Al2GaN3 (P4/nmm), minimum direct gap. Want 2.973 eV, within 0.030 eV. Will scan pressure. rVV10 calculations in Quantum ESPRESSO 7.5. Structures were relaxed beforehand with a different method, r2SCAN. Settings are limited to 0, 5, 10 and 20 GPa. Other values cannot be run.

Started at 0 GPa. Result: 2.391 eV.
Too low at the first run, which sat at the edge of the settings. So we can only go one way. The next run uses 10 GPa. Result: 2.688 eV.
From a straight line through the last two results: about 19.6 GPa. Nearest setting, 20 GPa, gives 2.954 eV.
This meets the target of 2.973 eV. Done after three runs.